## The elastic constant C12 of crystals of three elements and the search for a match

We look among 9 crystals of three elements for an elastic constant C12 of 61.9 GPa, within 4.0 GPa. The elastic constant C12 is computed for a single candidate at a time, using PBE+D3 in VASP. The volume per atom of every candidate is already known from earlier calculations. Here they are.

| candidate | volume per atom (Å³) |
|---|---|
| CsHgCl3 (cubic perovskite) | 30.894 |
| Cd2TeS (P-4m2) | 29.769 |
| CsCuCl3 (cubic perovskite) | 24.550 |
| Al3SbAs2 (I-4m2) | 25.207 |
| Zn2TeS (P-4m2) | 23.742 |
| ZnSiN2 (R-3m) | 8.613 |
| ZnGeN2 (R-3m) | 9.655 |
| CsPbCl3 (cubic perovskite) | 36.465 |
| CsCaCl3 (cubic perovskite) | 31.982 |

Earlier results give a useful hint, at least for crystals of three elements. The volumes per atom and elastic constants C12 mostly move in opposite directions. So a candidate with a larger volume per atom likely has a lower elastic constant C12.

1. The first candidate is ZnSiN2. Its elastic constant C12 comes out at 127.5 GPa.
2. To bring the value down, we need a larger volume per atom. Zn2TeS has 23.742 Å³ and gives 27.9 GPa.
3. The result is below the target. We turn to a crystal with a smaller volume per atom: ZnGeN2, at 9.655 Å³. Its result is 117.6 GPa.

The search ends here without a match. Going by the results so far and the rule behind the search, the wanted crystal should have a volume per atom between 9.655 Å³ and 23.742 Å³. None of the untried candidates falls in that range. The closest result came from Zn2TeS, at 27.9 GPa.